This study seeks the strain along a shortest lattice vector under uniaxial stress that brings the effective hole mass of WMo3S8 (single layer) to 1.119 mₑ, within 0.006 mₑ, by means of GFN1-xTB calculations with tblite. Runs could be performed exclusively at 0, +1.5, +3 and +4.5 %, and no intermediate settings were considered.

We begin at 0 %, which gives 1.168 mₑ. A result that is too high at the outermost setting leaves only one direction open. The subsequent run therefore used +1.5 %, for which the value was 1.115 mₑ. The result agrees with the target of 1.119 mₑ within the tolerance, which concludes the search. From the interpolated results, exactly 1.119 mₑ corresponds to a setting of about +1.39 %.